How the band gap of SiGe3O8 (Cmmm) responds to biaxial strain in the (001) plane

The aim is to find the biaxial strain in the (001) plane at which the band gap of SiGe3O8 (Cmmm) reaches 1.94 eV, within 0.01 eV. Calculations with PBE+D3(BJ) in GPAW answer this. The crystal structures were relaxed beforehand with PBEsol. Runs were possible only at the settings 0, +1, +2 and +3 %.

The first run, at +3 %, gives 1.78 eV.

Since the first setting lies at one end of the range, a result that is too low leaves only one side open. The search moves to +1 %. This run gives 1.93 eV.

The tolerance is met, and the search stops after two runs.